Which of 8 crystals of space group P2/m has a formation energy of -1.3523 eV/atom, within 0.0400 eV/atom, was determined by calculating the formation energy of the candidates one by one with PBEsol in GPAW. Earlier calculations provide the volume per atom for every candidate. These values are given below.

| candidate | volume per atom (Å³) |
|---|---|
| VCuBr2F | 19.61 |
| VCuCl2F | 17.34 |
| Ge3SeS2 | 19.79 |
| NbWMo2 | 15.86 |
| Mg4GeSnO8 | 10.46 |
| VCuI2F | 22.89 |
| Ru3WO8 | 10.53 |
| ScAg2SbS4 | 19.41 |

Among crystals of space group P2/m, a larger volume per atom has been found in earlier results to go mostly with a higher formation energy, and the selection was guided accordingly.

1. Initially, VCuCl2F was calculated, and its formation energy was found to be -1.0468 eV/atom.
2. As the value was too high, NbWMo2 was taken next because of its smaller volume per atom of 15.86 Å³. A value of -0.0734 eV/atom was obtained.
3. With NbWMo2, the result departed from the target despite the rule of thumb, so the volume per atom is evidently not decisive on its own. The search was then continued. Since the value exceeded the target, Mg4GeSnO8, with a smaller volume per atom of 10.46 Å³, was calculated next, yielding -2.3284 eV/atom.
4. Since the value fell short of the target, Ru3WO8, with a larger volume per atom of 10.53 Å³, was calculated next, yielding -1.3524 eV/atom.

Agreement within the tolerance was thereby obtained, and the search among the crystals was ended after four runs.